The aim is to find the biaxial strain in the (0001) plane at which the volume per atom of CuRhO2 (R-3m) reaches 12.77 Å³, to within 0.03 Å³. Calculations with PBE in CP2K are used for this. Calculations are restricted to 0, +1.2, +2.4 and +3.6 %, with no values in between.

At +2.4 %, the first result is 12.58 Å³. So far the value is too low. It is known that stretching a crystal usually gives it more volume. Accordingly, +3.6 % is tried next and gives 12.76 Å³. That is close enough to 12.77 Å³, and the search finishes here.